Goal: among 11 films with (11-20) faces, find one with an ionisation energy of 5.11 eV (tolerance 0.09 eV). Each candidate is calculated separately in the unnamed plane-wave code at the r2SCAN+D3(BJ) level. Listed here: band gap for every candidate, taken from earlier calculations.

```
candidate         crystal structure    film  band gap (eV)
RbSrCO3F(11-20)               P-6m2   5.3 Å           4.23
Y2ScAlO6(11-20)               P-6m2   7.1 Å           3.71
MgTiO3(11-20)                   R3c  10.1 Å           3.30
ScAlO3(11-20)                   R3c   5.1 Å           4.17
Al2InAsN2(11-20)               P3m1   5.2 Å           0.43
InGaZnO4(11-20)                 R3m   8.2 Å           1.91
CdCN2(11-20)                   R-3m  12.3 Å           2.55
MgGeN2(11-20)                  P3m1   8.1 Å           1.18
KClO3(11-20)                    R3m  17.1 Å           5.58
ScGaCu2O4(11-20)              P-3m1   4.6 Å           1.07
LiSbO3(11-20)                   R-3  10.4 Å           2.83
```

Choice of candidate uses a trend from earlier results: among films with (11-20) faces, those with a larger band gap mostly have a higher ionisation energy.

Run 1 is LiSbO3(11-20). Result: 7.64 eV. Since the value is too high, a crystal with a smaller band gap is chosen next. This is Al2InAsN2(11-20), with 0.43 eV, and it gives 4.97 eV. Linear estimate: target at a band gap near 0.56 eV. Of the remaining candidates, ScGaCu2O4(11-20) at 1.07 eV comes closest. Result: 4.30 eV. ScGaCu2O4(11-20) does not fit the trend and moves the value away from the target. The band gap cannot be the whole story. To bring the value up, CdCN2(11-20) is chosen (band gap 2.55 eV, larger). Result: 5.06 eV. It meets the target of 5.11 eV. This is the crystal sought.